The aim is to find the strain along [001] under uniaxial stress that brings the volume per atom of PbClF (P4/nmm) to 19.68 Å³, to within 0.01 Å³. Each run is a calculation with PBEsol in the unnamed code. Calculations are available only at -4.5, -3, -1.5 and 0 %.

At 0 %, the first calculation gives 19.84 Å³.

So far the value is too high. It is known that stretching a crystal usually gives it more volume, and this points to -3 % as the next setting. The calculation there gives 19.68 Å³. This meets the target of 19.68 Å³ within the tolerance, which ends the search.